# Finding a crystal with a given band gap among crystals of space group P6_3/mmc

Which of 8 crystals of space group P6_3/mmc has a band gap of 1.3 eV, within 0.1 eV? The band gap is calculated for one candidate at a time, with r2SCAN in GPAW 26.7.0. All structures had been relaxed with PBEsol first. That is a different method from the one used here.

For every candidate, the mean atomic mass is already available:

```
candidate	mean atomic mass (u)
ScInO3	41.55
Sn	118.71
KAuTe	121.22
NaS	27.52
RbLiSe2	62.59
Ba3ReH7	55.02
Ti2Ga	55.15
NaF	20.99
```

Among crystals of space group P6_3/mmc, earlier results link mean atomic mass and band gap. A higher mean atomic mass mostly means a smaller band gap. We pick candidates on that basis.

First candidate: NaS. Result: 1.7 eV. That is too high. So a crystal with a higher mean atomic mass is next: ScInO3, with 41.55 u. It gives 3.0 eV. The rule of thumb did not hold for ScInO3. Its result moved away from the target. The mean atomic mass is not all that counts. The search goes on. Since the target has been exceeded, RbLiSe2 is chosen for its higher mean atomic mass of 62.59 u, and it gives 1.3 eV. This is the crystal we were looking for.